The lattice parameter a of AuBiSe2 (P3m1) depends on the pressure. We look for the pressure at which it equals 4.27 Å, within 0.02 Å. All runs use PBEsol in VASP 6.6.1. Runs are possible only at the settings 0, 2, 4 and 8 GPa.

We begin at 0 GPa. The result is 4.32 Å. Physics helps here: pressure usually shortens the lattice parameters. The current value is too high. So we move to 2 GPa. Its result is 4.24 Å. Look at the neighbouring settings 0 GPa and 2 GPa. Their results bracket 4.27 Å. Both miss the tolerance. The best available choice is 2 GPa, at 4.24 Å. Interpolating linearly gives an estimate of about 1.3 GPa.